The task: find one of 13 crystals that contain silicon whose maximum zone-centre phonon frequency without LO shift is 979 cm⁻¹, within 20 cm⁻¹. We calculate candidates one by one with MACE-MPA-0 in MACE.

The mean atomic mass of every candidate is already known. The table lists it.

| candidate | structure | mean atomic mass (u) |
|---|---|---|
| VPtRu3Si5 | P4mm | 68.97 |
| ZnSiO3 | Cm | 28.29 |
| NiPtSiGe | Pm | 88.62 |
| Pd3Pt3Si2Ge | P-6 | 114.81 |
| SmHfSi | I4/mmm | 118.98 |
| NbGaSi2 | P2_1 | 54.70 |
| NiPtSi | P3m1 | 93.95 |
| ZrNbSi2Ge2 | C2 | 64.26 |
| Hf3Co3SiGe2 | P-6 | 98.40 |
| SiGe2SnO8 | Pmmm | 35.00 |
| HfCoNiSi2 | I-4m2 | 70.46 |
| HfCo6Si2Ge4 | P-6m2 | 67.60 |
| SiGeSn4O8 | P3m1 | 50.25 |

We draw on earlier results for crystals that contain silicon. In these, a higher mean atomic mass mostly means a lower maximum zone-centre phonon frequency without LO shift. That steers the choice. We start with HfCo6Si2Ge4. The result is 385 cm⁻¹. We need a higher value, so we move to a lower mean atomic mass. ZnSiO3 has 28.29 u and gives 990 cm⁻¹. This crystal meets the target. No further calculation is needed.